The aim is a volume per atom of 8.80 Å³ (tolerance 0.06 Å³) for TiB2 (P6/mmm), to be reached by varying the biaxial strain in the plane normal to [001]. Calculations use PBE in the unnamed code. The accessible settings are restricted to -4.64, -2.21, 0, +0.84, +2.07 and +3.86 %.

The first run, at 0 %, gives 8.56 Å³. +3.86 % is chosen next because the value is too low and stretching a crystal usually gives it more volume. This run gives 9.08 Å³. A linear estimate from the last two points places the target near +1.78 %. We run the closest setting, +2.07 %, and obtain 8.83 Å³. This value falls inside the tolerance, which concludes the search.

All runs described above are listed below in the order performed.

| strain (%) | volume per atom (Å³) |
|---|---|
| 0 | 8.56 |
| 3.86 | 9.08 |
| 2.07 | 8.83 |